### Identification of a crystal of prescribed density of states near the Fermi level among films that contain hafnium

Among 15 films that contain hafnium, a crystal with a density of states near the Fermi level of 0.992 states/eV per atom (tolerance 0.030 states/eV per atom) is sought. Candidates are calculated one after the other with PBE using VASP 6.6.1.

Earlier calculations have given the mean nearest-neighbour distance for every candidate. These values are collected below.

| candidate | crystal structure | film | mean nearest-neighbour distance (Å) |
|---|---|---|---|
| HfVGe(001) | I4/mmm | 21.6 Å | 2.65 |
| Hf2PN(11-20) | R-3m | 3.4 Å | 2.17 |
| ZrHfN2(010) | C2/m | 6.5 Å | 2.16 |
| HfNiSi2(100) | Pmn2_1 | 5.8 Å | 2.45 |
| HfTiN2(100) | P4/nmm | 7.8 Å | 2.09 |
| HfMoCN(11-20) | P3m1 | 9.0 Å | 2.12 |
| HfWTe8(100) | P422 | 13.2 Å | 2.86 |
| HfVO4(010) | Cmmm | 6.7 Å | 1.92 |
| HfMoN2(11-20) | P-6m2 | 4.5 Å | 2.05 |
| HfC(110) | rock salt | 6.6 Å | 2.17 |
| Hf2AlNi2(100) | P4/mbm | 3.5 Å | 2.51 |
| HfTiSi4(010) | Amm2 | 7.2 Å | 2.50 |
| HfTa2C3(10-10) | P-3m1 | 5.5 Å | 2.04 |
| Hf2Ag(100) | I4/mmm | 8.0 Å | 2.97 |
| HfRh3(111) | Cu3Au type | 6.8 Å | 2.72 |

For films that contain hafnium, a higher density of states near the Fermi level has mostly been found together with a larger mean nearest-neighbour distance in earlier results, and candidates are chosen on this basis. The first crystal calculated is HfTiN2(100), with a density of states near the Fermi level of 0.533 states/eV per atom. Since the result is too low, a larger mean nearest-neighbour distance is required. The candidate HfRh3(111) (2.72 Å) gives 1.165 states/eV per atom. A straight line through the last two results puts the target at a mean nearest-neighbour distance of about 2.55 Å. Of the candidates left, Hf2AlNi2(100) comes nearest, at 2.51 Å. It gives 1.002 states/eV per atom. This is the crystal that was sought, and the search ends after three runs.